Finding the pressure that gives GaCo (CsCl type) a wanted density

Question: what pressure gives GaCo (CsCl type) a density of 9.63 g/cm³, within 0.04 g/cm³? Runs at several settings with HSE06 in the unnamed code answer it. The available settings are 0, 5, 10, 15 and 20 GPa. Runs at other values are not possible.

The first run, at 5 GPa, gives 9.56 g/cm³.
Current value: too low. Because pressure raises the density, the search moves toward 15 GPa. Result: 9.95 g/cm³.
With the target between the values at 5 GPa and 15 GPa, the next calculation is at 10 GPa. It gives 9.76 g/cm³.
The best that the available settings offer is 5 GPa, with 9.56 g/cm³, and that is still outside the tolerance. The target 9.63 g/cm³ lies between the results for the neighbouring settings 5 GPa and 10 GPa. A straight line through those two results crosses the target at about 6.8 GPa.